Among 9 crystals of space group Amm2 that contain oxygen, we are looking for one whose effective hole mass is 0.7 mₑ, to within 0.1 mₑ. Each candidate is calculated in turn with SCAN in VASP.

From earlier calculations, we already know the band gap of each candidate. The table below lists these values.

| candidate | band gap (eV) |
|---|---|
| MgZnCd2O4 | 0.9 |
| KLaHf2O6 | 4.1 |
| CaTiO3 | 2.6 |
| MgZn3O4 | 1.7 |
| BaZr2PbO6 | 4.0 |
| MgCd3O4 | 0.7 |
| KLaZr2O6 | 3.8 |
| Ba3SnO4 | 2.0 |
| TaSbO5 | 1.9 |

When choosing among crystals of space group Amm2 that contain oxygen, it helps that a larger band gap has mostly gone with a larger effective hole mass in earlier results for such crystals. We let this guide the search.

Starting with MgCd3O4, we find an effective hole mass of 0.4 mₑ. That is too low, so next we take a crystal with a larger band gap: MgZn3O4, whose band gap is 1.7 eV. It gives 0.7 mₑ. This crystal matches the target of 0.7 mₑ, so the search ends after two runs.